Goal: find the biaxial strain in the (0001) plane at which GaAlN2 (P3m1) has an in-plane stress of 4.05 GPa, within 0.40 GPa. We use PET-OMat-S calculations in UPET. Values are available at -1, -0.5, +0.5 and +1 %. Other settings have no entries.

The search begins at -0.5 %, with a result of -2.19 GPa. The value so far is too low. Since more stretching needs more tensile stress, the next run uses +0.5 %. It gives 2.07 GPa. A linear estimate from the last two runs gives about +0.96 %. We run at the nearest setting, +1 %, and get 4.07 GPa. That is within the tolerance. In total the search took three runs.

All runs from this search are listed below in the order they were made.

```
strain (%)  in-plane stress (GPa)
-0.5                        -2.19
0.5                          2.07
1                            4.07
```